# Maximum zone-centre phonon frequency without LO shift of BN (zinc blende) as a function of strain along [001] under uniaxial stress

At which strain along [001] under uniaxial stress does BN (zinc blende) attain a maximum zone-centre phonon frequency without LO shift of 1057 cm⁻¹, to within 1 cm⁻¹? This was determined from r2SCAN calculations performed with the unnamed plane-wave code. Calculations are available only at the following settings: -1, 0, +1 and +2 %.

An initial calculation at 0 % yields 1043 cm⁻¹. This is too low, and since the direction of change is not yet known, a second run was made at +2 %. It gives 1031 cm⁻¹. The previous change moved the value away from the target. A run on the opposite side, at −1 %, yields 1057 cm⁻¹. The result is within the tolerance, so no further runs were required.